Selection of a crystal with a specified band gap from crystals that contain arsenic

The search concerned 8 crystals that contain arsenic. A band gap of 0.30 eV, with a tolerance of 0.04 eV, was to be found, and the candidates were calculated one at a time at the WC level with GPAW 26.7.0. Structural relaxation had been performed with PBE before the calculations reported here. The following table lists the candidates together with their known mean atomic mass.

```
candidate          mean atomic mass (u)
ZnSiAsP (R3m)                        50
Al2InSbAs2 (Imm2)                    73
Al3Sb2As (P3m1)                      67
In3Sb2As (P3m1)                     110
Al2InAs2P (Imm2)                     58
NaLiAs2F12 (R-3m)                    25
Al3In3AsP5 (Cm)                      55
Ga3Sb2As (P3m1)                      88
```

Since, for crystals that contain arsenic, a higher mean atomic mass has mostly been accompanied by a smaller band gap in earlier results, candidates are chosen with this in view.

Al3In3AsP5 was calculated first, yielding a band gap of 1.11 eV.

The value exceeds the target. Accordingly, Al3Sb2As, whose mean atomic mass is higher at 67 u, was calculated next and yielded 0.30 eV.

The target of 0.30 eV is thus met within the tolerance, and the search is concluded after two runs.